# Which of the crystals that contain scandium has the band gap we want

We're looking through 9 crystals that contain scandium for a band gap of 2.642 eV, with a tolerance of 0.200 eV. The band gap of each candidate is calculated with r2SCAN in the unnamed code as we go. From earlier calculations we already know the mean nearest-neighbour distance of each candidate:

```
candidate	mean nearest-neighbour distance (Å)
Sc2TaN3O (Immm)	1.94
Sc2TaNbO8 (Cmmm)	1.99
ScHfTiCuO6 (R3)	1.97
LuSc3Al2Ga2O12 (R3)	1.94
Y3Sc2AlN6 (C2/m)	2.23
LaLuSc2O6 (I-42m)	2.12
ScPO4 (I4_1/amd)	1.64
Sc3Sb2S (P-3m1)	2.80
Sc2SnPbO6 (P4/mmm)	2.16
```

Going by earlier results for crystals that contain scandium, those whose mean nearest-neighbour distance is larger mostly have a band gap that is smaller. That steers the next pick.

We start with ScPO4, whose band gap comes out as 5.194 eV. The value is too high. A crystal with a larger mean nearest-neighbour distance is taken next, Sc2TaNbO8 (1.99 Å), and gives 2.721 eV. That matches 2.642 eV, so the search ends here after two runs.